Which of 12 crystals of three elements has a maximum instantaneous d-shell moment of 2.8 μB, within 0.1 μB? To find out, the maximum instantaneous d-shell moment was calculated for one candidate after another with PBEsol+DMFT in w2dynamics 1.1.5 on the bands of Quantum ESPRESSO 7.5. Prior to the calculations reported here, each structure was relaxed with PBEsol. The calculations assume a paramagnet at 600 K.

For each of the candidates, the maximum lasting d-shell moment is known from previous calculations. These values are given below.

<table>
<tr><th>candidate</th><th>max. lasting moment of a d shell (μB)</th></tr>
<tr><td>Co3Ni2Pt (I4_1/amd)</td><td>1.126</td></tr>
<tr><td>MnCrB2 (I-4m2)</td><td>1.038</td></tr>
<tr><td>Sc2CoSn (P4/mmm)</td><td>0.444</td></tr>
<tr><td>MnCo2Sn3 (Imma)</td><td>2.769</td></tr>
<tr><td>MnInCu4 (P6_3mc)</td><td>3.677</td></tr>
<tr><td>Ti3CoS6 (R-3)</td><td>0.656</td></tr>
<tr><td>BaNiS3 (P6_3/mmc)</td><td>0.047</td></tr>
<tr><td>MnNiSi (P6_3/mmc)</td><td>2.284</td></tr>
<tr><td>Mn2PdPt (Pmmm)</td><td>3.930</td></tr>
<tr><td>Mn2FeNi (P2/m)</td><td>1.456</td></tr>
<tr><td>HfV3C4 (Pm-3m)</td><td>0.153</td></tr>
<tr><td>ZrGa5Co (P4/mmm)</td><td>0.075</td></tr>
</table>

The choice of candidates was guided by earlier results for crystals of three elements, in which a larger maximum lasting d-shell moment is mostly accompanied by a larger maximum instantaneous d-shell moment.

The calculation for Co3Ni2Pt, the first candidate, gives 1.7 μB.

As this is too low, a crystal with a larger maximum lasting d-shell moment was needed, and MnCo2Sn3, at 2.769 μB, gives 3.1 μB.

Based on a straight line through the last two results, the maximum lasting d-shell moment needed is about 2.417 μB. The closest remaining candidate is MnNiSi (2.284 μB), giving 2.8 μB.

The result is within the tolerance of the target, which means this is the crystal being looked for. The search took three runs.